The question is at which strain along [100] under uniaxial stress the volume per atom of ZrO2 (P2_1/c) comes to 11.87 Å³, within 0.01 Å³. The runs use r2SCAN in the unnamed code. The choice of setting is limited to -2.4, -1.2, 0, +1.2 and +2.4 %.

First run at 0 %. Result: 11.80 Å³.

The value is too low. We know that stretching a crystal usually gives it more volume. So we move to +1.2 %. The result is 11.87 Å³. This lies within the tolerance. The search is complete after two runs.